For ZnCd2SeS2 (P3m1), the biaxial strain in the (0001) plane is sought at which the mean nearest-neighbour distance comes to 2.476 Å, with a tolerance of 0.001 Å. Each run uses PBEsol as implemented in VASP 6.6.1. The available runs are restricted to the settings 0, +0.75, +1.5 and +2.25 %.

The search starts at +2.25 %, where the result is 2.488 Å. It is known that stretching a crystal usually moves its atoms apart. With the present value too high, the appropriate next setting is +1.5 %, and it gives 2.483 Å. The last two results, joined by a straight line, reach the target at roughly +0.45 %. At +0.75 %, the nearest available setting, the result is 2.477 Å. This lies within the tolerance, and the search is complete after three runs.